My aim was to find a crystal among 12 crystals that contain germanium with a minimum direct gap of 0.649 eV, allowing a deviation of 0.090 eV. Each candidate was calculated separately with r2SCAN+D3(BJ) in VASP 6.6.1.

For each candidate, the formation energy is known from earlier calculations, as shown in the following table.

```
candidate   structure  formation energy (eV/atom)
K2Hg3Ge2S8         C2                      -0.706
MgGeO3            R-3                      -2.449
La2GeCl2         R-3m                      -2.001
Ge2CO2          I-4m2                      -0.808
Ga2Ge4O11         P-1                      -1.850
Al2Ge4O11         P-1                      -2.239
GeSn2Se6        P-31m                      -0.339
TiGeTe6          C2/m                      -0.337
SiGe3            P3m1                       0.022
Ge3Se2S4          P-1                      -0.288
AlGeTe3         P-31m                      -0.290
Si3GeC4          Pmm2                      -0.209
```

I chose the next candidate based on earlier results for crystals that contain germanium, where a higher formation energy usually comes with a smaller minimum direct gap.

For Al2Ge4O11, the first candidate, I got a minimum direct gap of 2.891 eV. The value was too high. I therefore picked K2Hg3Ge2S8, with a higher formation energy of -0.706 eV/atom, and got 2.318 eV. Since the result was above the target, I moved to a higher formation energy and tried SiGe3 (0.022 eV/atom), which gave 0.624 eV. This crystal is the one I was looking for, so the search ended there.